Which of 12 crystals of three elements has an entropy at 298 K of 33.34 J/(K·mol of atoms), within 1.00 J/(K·mol of atoms)? The entropy at 298 K is calculated with PET-OMAD-S in UPET, one candidate at a time. For the candidates, earlier calculations provide the volume per atom listed here.

| candidate | structure | volume per atom (Å³) |
|---|---|---|
| TiGaNi2 | Heusler | 12.3 |
| ScAl3N4 | Cm | 11.3 |
| TaNbW2 | F-43m | 16.5 |
| InB3P4 | P-4m2 | 14.3 |
| ZnCd2S3 | Imm2 | 22.7 |
| Mg8GeSn3 | Pm-3m | 24.5 |
| MgTi3B8 | P6/mmm | 8.6 |
| Al2CoOs | P4/mmm | 12.5 |
| Cu2IBr | P-4m2 | 24.1 |
| ZnGeP2 | I-42d | 19.7 |
| K4CdP2 | R-3m | 35.0 |
| LuOF | R-3m | 12.7 |

For crystals of three elements, earlier results indicate that the entropy at 298 K is mostly higher where the volume per atom is larger, which informs the choice of candidate.

Starting with Al2CoOs, the entropy at 298 K comes out as 24.43 J/(K·mol of atoms).

Too low. Next comes ZnGeP2, whose volume per atom is larger at 19.7 Å³, and it gives 26.97 J/(K·mol of atoms).

Since the result is too low, Cu2IBr is chosen for its larger volume per atom (24.1 Å³). It gives 44.55 J/(K·mol of atoms).

From a linear estimate through the last two results, the target lies near a volume per atom of 21.3 Å³. The closest remaining candidate is ZnCd2S3, at 22.7 Å³, giving 34.05 J/(K·mol of atoms).

The search is complete, since this crystal's result is within the tolerance.